**Adjusting share of As replaced by Sb to reach a set lattice parameter b for Ga5As3N2 (C2)**

The share of As replaced by Sb is sought at which Ga5As3N2 (C2) has a lattice parameter b of 5.47 Å (tolerance 0.01 Å). Runs are done with MACE-MPA-0 in MACE. The search is confined to 0, 33.3, 66.7 and 100 %, since runs are possible at these settings only.

The first run, at 66.7 %, gives 5.42 Å. This is too low, and the direction is not yet known. A second run at 100 % gives 5.47 Å. That meets the target of 5.47 Å within the set tolerance, so no further runs are needed.